Question: which of the 9 crystals that contain copper has a maximum atomic spin moment of 6.9 μB, within 0.1 μB? The maximum atomic spin moment is calculated with PBE+U in VASP 6.6.1, one candidate at a time.

For each candidate, the volume per atom is already available from earlier calculations:

| candidate | volume per atom (Å³) |
|---|---|
| Mn3CoCuO6 (R-3c) | 11.7 |
| Nb2CrCu2O8 (C2/c) | 11.4 |
| Gd4CuSn8 (Pmm2) | 26.1 |
| Na2CrCuF6 (Pnnm) | 14.0 |
| LiCoCuO2 (Pnma) | 10.5 |
| SrCr4Cu3O12 (Im-3) | 10.2 |
| K2Mn3CuF12 (R-3m) | 16.6 |
| V2Mn3CuO9 (P3c1) | 11.2 |
| Na6CrCuF12 (R-3) | 13.9 |

In earlier results for crystals that contain copper, the maximum atomic spin moment is mostly larger where the volume per atom is larger. This is used to select among the candidates.

1. Run 1, Na6CrCuF12: 2.9 μB.
2. Since the last result is too low, the next candidate has a larger volume per atom: Gd4CuSn8, at 26.1 Å³, giving 6.9 μB.

This crystal is the one sought, and the search ends.